**Adjusting biaxial strain in the (001) plane to reach a chosen density in Ni (fcc)**

The question was at which biaxial strain in the (001) plane the density of Ni (fcc) came to 9.05 g/cm³, within 0.01 g/cm³. This was answered by MEAM calculations in LAMMPS 22 Jul 2025. We could run the calculations at -1.5, -0.75, 0, +0.75 and +1.5 %, and at no other settings.

A first calculation at 0 % gave 8.93 g/cm³. Result too low. Because stretching a crystal usually lowers its density, the search moved to -0.75 %, which returned 8.99 g/cm³.

Fitting a straight line to the last two runs gave about -1.50 %. The closest setting on hand, -1.5 %, was run next and gave 9.05 g/cm³. That met the target within the tolerance. The search was closed after three runs.